Let's find which of 8 crystals that contain indium reaches an effective hole mass of 0.571 mₑ, within 0.060 mₑ. The effective hole mass of each candidate comes from PBE in VASP, one at a time. The structures weren't relaxed again. They had been relaxed with PBEsol before. So before starting, here is the band gap of each candidate, as found in earlier calculations.

| candidate | band gap (eV) |
|---|---|
| NbInO4 (Cmmm) | 2.062 |
| GaInBi2O6 (P-6m2) | 1.357 |
| Y2ScInN4 (Cm) | 0.965 |
| YSc2InN4 (Cmme) | 0.730 |
| YSc2In2N5 (R-3m) | 1.331 |
| ScInN2 (R-3m) | 1.891 |
| Ga3In3WO12 (R3) | 2.235 |
| AlInS3 (Cm) | 1.583 |

So for crystals that contain indium, the earlier results suggest a rule: when the band gap is larger, the effective hole mass is mostly larger too. We use that to pick candidates.

The first candidate is Ga3In3WO12, which gives 4.264 mₑ.

The value is above the target, so we move to YSc2InN4, with its smaller band gap of 0.730 eV. It gives 0.370 mₑ.

A straight line through the last two results puts the target at a band gap of about 0.808 eV. Of the crystals left, Y2ScInN4 comes nearest with 0.965 eV, and it gives 0.583 mₑ.

This result falls within the tolerance, which makes this crystal the one being looked for.